**Al4Se3S (P3m1): finding the biaxial strain in the (0001) plane that gives the wanted minimum direct gap**

This entry records a search over biaxial strain in the (0001) plane for Al4Se3S (P3m1). The target is a minimum direct gap of 1.83 eV, within 0.03 eV, and each run is a PBE+D3(BJ) calculation in VASP 6.6.1. The available runs cover -0.8, 0, +0.8 and +1.6 % and nothing in between.

The run at 0 % comes out at 2.22 eV. The value is too high. With a single run I cannot tell the direction, so I make a second run at -0.8 %, which gives 2.39 eV. By a linear estimate from the last two runs, the target lies near +1.84 %. I run the closest available setting, +1.6 %, and get 1.84 eV. That is within the tolerance, so I ended the search here after three runs.